I want to find, among 12 crystals of space group P-6m2, one with a mean nearest-neighbour distance of 2.2436 Å, within 0.0300 Å. I compute the candidates one after another with MACE-MPA-0 in MACE.

For every candidate I already have the mean atomic mass:

| candidate | mean atomic mass (u) |
|---|---|
| Al2Ga2Ni7 | 54.93 |
| Y2AlCoO6 | 35.97 |
| Ca3HfAs2C | 65.80 |
| V3N | 41.71 |
| CaCdAsCl | 65.72 |
| TaW2MoP4 | 96.06 |
| InSbS2 | 75.17 |
| WMo3N4 | 65.96 |
| Cd3Te2Se | 111.90 |
| Rb3BrCl2 | 67.87 |
| Zn3Au | 98.28 |
| Nb5CN4 | 53.26 |

For crystals of space group P-6m2, earlier results show the mean atomic mass and the mean nearest-neighbour distance mostly rising together: a higher mean atomic mass, a larger mean nearest-neighbour distance. I choose the candidates with this in mind.

I start with Y2AlCoO6. Its mean nearest-neighbour distance comes out as 1.9667 Å. Too low. The next candidate has a higher mean atomic mass: Al2Ga2Ni7 (54.93 u). The result is 2.3816 Å. Linear estimate from the last two results: the target at a mean atomic mass near 48.62 u. The closest remaining candidate is Nb5CN4, with 53.26 u, and it yields 2.2325 Å. This is the crystal sought. The search is complete.